**Finding the biaxial strain in the (0001) plane at which ZrHfVRe3 (P6_3mc) has the desired volume per atom**

For ZrHfVRe3 (P6_3mc), the biaxial strain in the (0001) plane is sought at which the volume per atom equals 17.7 Å³ to within 0.1 Å³. The calculations use PBE in VASP 6.6.1. Calculations are possible at -1.5, 0, +1.5 and +3 % and at no other settings.

The search begins at 0 %, with a result of 17.2 Å³. As stretching a crystal usually gives it more volume, and the present result is too low, the setting +3 % lies on the appropriate side. Its run gives 17.7 Å³. This is within the tolerance, and the search ends here.